Among 12 crystals of four elements, which one has a minimum direct gap of 3.24 eV, to within 0.09 eV? Candidates are calculated one after the other with r2SCAN in the unnamed plane-wave code. For all candidates, the volume per atom has already been calculated. The values are collected below.

| candidate | volume per atom (Å³) |
|---|---|
| TiPbBi2O6 (Pmm2) | 17.13 |
| NaLiAl2Se4 (C222_1) | 25.55 |
| Sr2Ca2Sb2O (Imm2) | 28.37 |
| LaLuAl2O6 (R32) | 10.45 |
| ZnSnAsP (Cc) | 23.90 |
| ZnSiPbSe4 (I-4) | 29.05 |
| ZrHf2TiO8 (C222) | 13.44 |
| Ba3HfTi2O9 (Cmmm) | 13.35 |
| ZrHfSn2O6 (R3m) | 14.53 |
| SrTi2PbO6 (Amm2) | 12.27 |
| Mg2ZrTiO6 (I4mm) | 13.50 |
| Ga4SiSnO10 (Amm2) | 10.90 |

Among crystals of four elements, a larger volume per atom has mostly been found together with a smaller minimum direct gap in earlier results, and the search is directed accordingly. Starting with TiPbBi2O6, the result obtained is 2.09 eV. Being below the target, this result points to a crystal with a smaller volume per atom. LaLuAl2O6, whose volume per atom is 10.45 Å³, gives 5.46 eV. A straight line through the last two results places the target at a volume per atom of about 14.85 Å³. Of the remaining candidates, ZrHfSn2O6 comes closest, at 14.53 Å³, and gives 3.19 eV. The value agrees with the target of 3.24 eV within the tolerance, so this crystal is the one being looked for.